### Which biaxial strain in the (010) plane gives Ga4GeO8 (C2/m) the strain normal to the plane I wanted

Here the goal is a strain normal to the plane of -0.6 % for Ga4GeO8 (C2/m), to within 0.1 %, by adjusting the biaxial strain in the (010) plane. I did the calculations with MACE-MPA-0 in MACE. The only settings I can do runs at are -2, -1, +1 and +2 %.

I started at +2 % and got -1.1 %.
The current value is too low. I went to -1 % because a crystal that is stretched in a plane usually gets thinner across it, and that run returned 0.6 %.
A straight line through the last two runs reaches the target at about +1.1 %. The nearest setting I can use is +1 %, which gives -0.6 %.
That meets the target within the tolerance, after three runs.